Target in-plane Young's modulus among sheets that contain iodine

I look among 14 sheets that contain iodine for one with an in-plane Young's modulus of 28 N/m within 2 N/m, calculating each candidate in turn with PBEsol in VASP 6.6.1. Earlier calculations provide the mean nearest-neighbour distance for each candidate, as follows.

| candidate | mean nearest-neighbour distance (Å) |
|---|---|
| SnIBr | 3.040 |
| NbS2I2 | 2.467 |
| BaIBr | 3.271 |
| ZnCdI4 | 2.857 |
| PbIBr | 3.090 |
| CaI2 | 3.110 |
| SrIBr | 3.117 |
| CdI2 | 2.976 |
| ZnI2 | 2.816 |
| ZnHgI4 | 2.850 |
| GeI2 | 2.977 |
| GeIBr | 2.861 |
| Zn2PI | 2.392 |
| Ge2Sn2P2IBr | 2.599 |

Earlier results for sheets that contain iodine show that those with a larger mean nearest-neighbour distance mostly have a lower in-plane Young's modulus. I used this to choose among the candidates. I start with PbIBr, whose in-plane Young's modulus comes out at 14 N/m. The last result falls short, so I turn to GeIBr, whose mean nearest-neighbour distance of 2.861 Å is smaller. This gives 25 N/m. The last two results, joined by a straight line, suggest a mean nearest-neighbour distance of about 2.799 Å. I take ZnI2 (2.816 Å) as the nearest candidate left and get 31 N/m. Since the value is above the target, I choose ZnCdI4, whose mean nearest-neighbour distance is larger at 2.857 Å. Its result is 28 N/m. With this result, the search is complete. This is the crystal I was after.